**A screen of crystals of space group Imm2 by effective hole mass**

Here the question is which of 12 crystals of space group Imm2 gives an effective hole mass of 1.385 mₑ. A deviation of 0.050 mₑ is allowed. The effective hole mass is calculated candidate by candidate, using PBE in VASP 6.6.1. Earlier calculations give the band gap of each candidate. The table lists them.

| candidate | band gap (eV) |
|---|---|
| ZnCd2Te2Se | 0.482 |
| Mg7Te2Se2S3 | 1.863 |
| Zn2CdTeS2 | 0.502 |
| AlB4Sb2As3 | 0.547 |
| Al4GaAs2P3 | 1.444 |
| Al3Sb2As | 1.013 |
| Sc4GaIn2N7 | 1.114 |
| Al2Ga3Sb2As3 | 0.308 |
| Al5Sb2As2P | 0.639 |
| Mg4CdSe4S | 2.162 |
| Mg3ZnO4 | 2.413 |
| Zn3TeSe2 | 0.897 |

The choice is guided by earlier results. In crystals of space group Imm2, the band gap and the effective hole mass mostly rise together. A larger band gap points to a larger effective hole mass.

The first calculation is for Al3Sb2As. It gives an effective hole mass of 0.178 mₑ.

The result is below the target. A crystal with a larger band gap is needed. Mg4CdSe4S has a band gap of 2.162 eV, and it gives 0.491 mₑ.

The value is too low. The next crystal, Mg3ZnO4, has a larger band gap: 2.413 eV. It gives 1.975 mₑ.

The search ends here without a match. The results so far and the guiding rule place the wanted band gap between 2.162 eV and 2.413 eV. No untried candidate falls in that range. The closest result came from Mg3ZnO4, with 1.975 mₑ.